### Searching among crystals of space group P3m1 for a chosen minimum direct gap

There are 11 crystals of space group P3m1 to choose from, and the target is a minimum direct gap of 0.783 eV, within 0.090 eV. Each candidate gets its own HSE03 calculation in VASP 6.6.1. The structures themselves come from an earlier relaxation with PBEsol. Each candidate comes with a known mean atomic mass, shown in the following table.

| candidate | mean atomic mass (u) |
|---|---|
| AlGaInSb3 | 96.1 |
| AlGaInP3 | 50.7 |
| ScAlN2 | 25.0 |
| Al3Sb2P | 59.2 |
| AlGaInAs3 | 72.7 |
| BaAlSiH | 48.4 |
| YScGaN3 | 40.9 |
| BaBeTe2 | 100.4 |
| CdHgTeS | 118.2 |
| YAl2InN4 | 39.2 |
| Mg2HgSeS2 | 65.4 |

Among crystals of space group P3m1, a higher mean atomic mass has mostly gone together with a smaller minimum direct gap in earlier results, and that pattern guides the search.

Starting with AlGaInSb3, the calculation gives 0.432 eV. Below the target, then. Next in line is AlGaInAs3, chosen for its lower mean atomic mass of 72.7 u, and it gives 0.828 eV. This crystal fits, and the search ends here.